At which pressure does ZnSe (zinc blende) reach a density of 5.426 g/cm³, within 0.007 g/cm³? We settle this with r2SCAN+D3(BJ) calculations done in VASP. The calculations can be done at 0, 0.5, 1 and 2 GPa and at no other settings.

The search begins at 0 GPa, with a result of 5.352 g/cm³.

Our current value was too low. Physics helps here: pressure raises the density. That fixes the side of the next setting, 0.5 GPa, and the run there gave 5.391 g/cm³.

Taking a straight line through the last two runs, we expect the target near 0.95 GPa. The run at 1 GPa, the nearest setting available, gives 5.429 g/cm³.

This result is inside the tolerance, so the search is complete.